We look for the strain along [0001] under uniaxial stress that gives TaSi3C4 (P3m1) a mean nearest-neighbour distance of 1.931 Å, to within 0.001 Å, using PBE in VASP 6.6.1. The setup allows runs at -1.6, -0.8, 0, +0.8 and +1.6 % and at no other settings.

First run at 0 %: 1.928 Å.

The current value is too low. Because stretching a crystal usually moves its atoms apart, the search continues with +1.6 % and gets 1.935 Å.

Drawing a straight line through the last two points puts the target near +0.69 %. At +0.8 %, the nearest option, we obtain 1.931 Å.

That is within the tolerance. The search takes three runs in total.